The target was a density of states near the Fermi level of 0.62 states/eV per atom, within 0.01 states/eV per atom, for AgBiO3 (R-3), to be reached by choosing the strain along [0001] under uniaxial stress. The calculations were done with r2SCAN in the unnamed plane-wave code. No runs were possible at settings other than 0, +1.2, +2.4 and +3.6 %.

At 0 %, the first result was 0.65 states/eV per atom.

The value from the first run, made at the edge of the available settings, was too high. This left settings on one side only. +1.2 % came next and gave 0.62 states/eV per atom. Since this lay within the tolerance, the search was complete.